Problem: which of the 12 crystals of four elements has a mean nearest-neighbour distance of 2.4689 Å, to within 0.0400 Å? The mean nearest-neighbour distance is calculated with LDA in CP2K, one candidate at a time. The candidates are listed below with their mean atomic mass, which is known beforehand.

| candidate | structure | mean atomic mass (u) |
|---|---|---|
| Cs2TiAg2Se4 | P4_2/mcm | 93.92 |
| Sc2AlB3N6 | P3m1 | 19.45 |
| GaIn3Se2S2 | P3m1 | 79.53 |
| GaSbTe2Se | R3m | 105.13 |
| Al2CuSnS5 | P3m1 | 44.06 |
| Al2GaInN4 | I-42m | 36.82 |
| Zn2GaCuSe4 | R3m | 72.49 |
| RbTi2PC | P4mm | 44.84 |
| GeSb2Te2Se2 | R-3m | 104.18 |
| In2CuAgS4 | P-4m2 | 66.16 |
| ZrSi3Ge2N8 | Pm | 30.91 |
| CaAlAsO | P6_3mc | 39.50 |

We are guided by earlier results for crystals of four elements: where the mean atomic mass is higher, the mean nearest-neighbour distance is mostly larger as well.

We begin with GeSb2Te2Se2, which gives 2.8756 Å.

Too high, so Zn2GaCuSe4 is tried next, with its lower mean atomic mass of 72.49 u. Result: 2.3901 Å.

From the last two results, a straight line places the target at about 77.63 u in mean atomic mass. We take GaIn3Se2S2 (79.53 u) and obtain 2.5247 Å.

After three runs, the search ends without a match. The results and the guiding rule place the wanted mean atomic mass between 72.49 u and 79.53 u, but no remaining candidate lies within these bounds. Closest was GaIn3Se2S2, with 2.5247 Å.